The distance to the site's neighbours of PtSi (Pnma) is to be brought to 2.792 Å, within 0.003 Å, by choice of the share of Si replaced by Sb. Runs at several settings are calculated with PBE in VASP. Runs can be performed at the following settings only: 0, 6.25, 12.5 and 25 %.

The first run is made at 12.5 %, and 2.799 Å is obtained. The value is too high. Since the direction is not yet known, 6.25 % is tried next, and 2.792 Å is obtained. Since the tolerance is satisfied, the search stops at this point, after two runs.